The aim is to determine at which biaxial strain in the (0001) plane the volume per atom of Ca3VAs2C (P-6m2) reaches 22.62 Å³, within 0.06 Å³. This is addressed with calculations at the MACE-MPA-0 level in MACE 0.3.16. Calculations are available only at 0, +1, +2 and +3 %.

Starting at 0 %, the calculation gives 21.87 Å³.
Because stretching a crystal usually gives it more volume, a value that is too low points to +1 % as the next setting. This run gives 22.16 Å³.
The last two results, joined by a straight line, point to about +2.6 %. The nearest available setting is used, at +3 %, and gives 22.73 Å³.
As the target falls between the values obtained at +1 % and +3 %, an intermediate run is made at +2 %. The result is 22.45 Å³.
No available setting meets the target. The results for the adjacent settings +2 % and +3 % bracket 22.62 Å³, yet both fall outside the tolerance. The nearest result is that of +3 %, namely 22.73 Å³, and a straight line between the two results reaches the target at roughly +2.6 %.